Which share of Al replaced by Cd brings the lattice parameter c of Al3Ni (R-3m) to a set value?

At which share of Al replaced by Cd does the lattice parameter c of Al3Ni (R-3m) reach 25.407 Å, within 0.040 Å? You answer this with PET-OMAD-S calculations in UPET 0.3.1. You can run the calculation only at 0, 3.7, 8.33 and 16.67 %.

At 8.33 %, the first calculation yields 24.868 Å. This lies too low. To learn which way the value moves, a second run at 3.7 % follows, giving 24.695 Å. The direction was wrong. A run at 16.67 %, on the opposite side, gives 25.384 Å. With this result the search is complete.